The aim here is to find the biaxial strain in the (11-20) plane at which In2O3 (R-3c) has a density of 7.12 g/cm³, within 0.02 g/cm³, using PET-OMat-S+D3(BJ) calculations in UPET. Runs are possible at -1, 0, +1 and +2 % and at no other setting.

We start at 0 %, which gives 7.07 g/cm³. Because stretching a crystal usually lowers its density and the current value is too low, the workflow selects -1 % as the next setting. It returns 7.15 g/cm³. The search ends without a match. Settings -1 % and 0 % are adjacent and bracket 7.12 g/cm³, yet both results fall outside the tolerance. Of the two, -1 % comes closest with 7.15 g/cm³, and linear interpolation places the target at roughly -0.6 %.